We ask at which strain along [010] under uniaxial stress the density of Hf2TiSnO8 (Immm) reaches 7.426 g/cm³, within 0.006 g/cm³. We answer this with SevenNet-l3i5 calculations in SevenNet 0.13.0. Calculations are available only at -0.75, 0, +0.75 and +1.5 %.

We start at 0 %. This gives 7.387 g/cm³. The result to date is too low. The next step follows from the fact that stretching a crystal usually lowers its density. Setting −0.75 % gives 7.424 g/cm³. This is within the tolerance, so no further run is needed.